This search covers 9 crystals of space group P3m1. The target is an effective electron mass of 0.74 mₑ, within 0.01 mₑ, calculated with PBE in CP2K for one candidate at a time.

From earlier calculations, the candidates have the following values of band gap.

| candidate | band gap (eV) |
|---|---|
| AlB2SbP2 | 0.50 |
| Zn5HgSe3S3 | 0.71 |
| ZnCd7Se8 | 0.51 |
| AlB3N4 | 3.56 |
| AlInBN3 | 0.84 |
| Na2AuBr2Cl | 1.16 |
| ScAlGa4N6 | 2.19 |
| Zn3Cd5SeS7 | 0.62 |
| InBN2 | 0.77 |

Earlier results for crystals of space group P3m1 show that those with a larger band gap mostly have a larger effective electron mass. This guides the choice of candidates.

1. The search begins with Zn5HgSe3S3. Its effective electron mass is calculated as 0.09 mₑ.
2. The result falls short of the target, so the search turns to a larger band gap. With AlB3N4, whose band gap is 3.56 eV, the value is 0.74 mₑ.

This crystal fulfils the requirement. No further candidates are examined.